Adjustment of biaxial strain in the (0001) plane to reach a target in-plane stress in Zn2GeSnO6 (R3)

Calculations with rigid-ion Morse in LAMMPS are used to find the biaxial strain in the (0001) plane at which the in-plane stress of Zn2GeSnO6 (R3) comes to −8.064 GPa, to within 1.000 GPa. Calculations are available only at -2.4, -1.2, +1.2 and +2.4 %.

The search begins at −2.4 %, where the result is −10.730 GPa.

So far the result is too low. It is known that more stretching needs more tensile stress. The search therefore moves to +1.2 %, and the result there is 4.778 GPa.

The target lies between the results at −2.4 % and +1.2 %, so the next run is made at −1.2 %, between the two. It gives −5.158 GPa.

The results for −2.4 % and −1.2 %, two neighbouring settings, enclose the target of −8.064 GPa, and no setting between them is available. Neither result is within the tolerance. The closer one is −2.4 %, with −10.730 GPa, and a straight-line estimate reaches the target at about −1.8 %.